Calculations with PBE, run in the unnamed plane-wave code, are made one candidate at a time to find which of 13 crystals that contain tungsten reaches a volume per atom of 14.0 Å³, within 0.5 Å³.

Each candidate is listed here with its mean atomic mass, which needs no new calculation.

```
candidate    structure  mean atomic mass (u)
WC4               I422                    46
KBaLaWO6         F-43m                    60
WTe3Cl2         P6/mmm                   106
RuWO4             P2/m                    58
Hf2WS2           P-3m1                   121
CuWN2            P-6m2                    69
WSi2            P6/mmm                    80
WTe             P6/mmm                   156
WF         zinc blende                   101
WBi          CsCl type                   196
ScW             P6/mmm                   114
Co5W            P4/mmm                    80
Al2W2O          P4/mmm                    88
```

Earlier results for crystals that contain tungsten show that those with a higher mean atomic mass mostly have a larger volume per atom. This guides the choice of candidates.

The first candidate is WC4, and its volume per atom comes out as 10.0 Å³.

Since the value is too low, we turn to WSi2, with a higher mean atomic mass of 80 u. The result is 14.2 Å³.

The search is complete. The 14.2 Å³ found for WSi2 lies within the tolerance.